The task is set for Nb (bcc). At which share of Nb replaced by Ta does its entropy at 298 K come to 41.41 J/(K·mol of atoms), within 0.30 J/(K·mol of atoms)? Calculations with PBEsol in VASP are used to answer this. No settings other than 0, 25, 50, 75 and 100 % can be used for the runs.

The first run is made at 0 %. It gives 35.56 J/(K·mol of atoms). Too low a value was returned by the first run. That run had been made at an extreme setting. For this reason the remaining candidates all lie on one side, and 25 % is taken next. The result is 36.91 J/(K·mol of atoms). The step went the right way. It fell short, so 50 % is taken next. It gives 38.34 J/(K·mol of atoms). Moving on in the same direction, 100 % is tried. It gives 41.26 J/(K·mol of atoms). With this, the tolerance is met after four runs. No further runs are made.

The following table shows all runs described so far. Earlier runs are placed first.

```
share replaced (%),entropy at 298 K (J/(K·mol of atoms))
0,35.56
25,36.91
50,38.34
100,41.26
```